AlGa5N6 (R3): finding the strain along [0001] under uniaxial stress that gives the wanted band gap

Target: a band gap of 2.285 eV for AlGa5N6 (R3), within 0.006 eV. To get there, the strain along [0001] under uniaxial stress is changed and each run is calculated in GPAW 26.7.0 with PBEsol+D3(BJ). All calculations start from structures relaxed with r2SCAN. Calculations are limited to -1, -0.5, 0, +0.5 and +1 %.

The first setting tried is 0 %, which gives 2.328 eV. Since the value is too high and the trend is unknown, a test run follows at -0.5 %: 2.352 eV. Drawing a straight line through the two latest results points to roughly +0.90 %. At +1 %, the nearest setting, the value is 2.236 eV. On a linear estimate the target lies at about +0.37 %. The closest setting that can be run is +0.5 %: 2.283 eV. This meets the target of 2.285 eV. Search ends.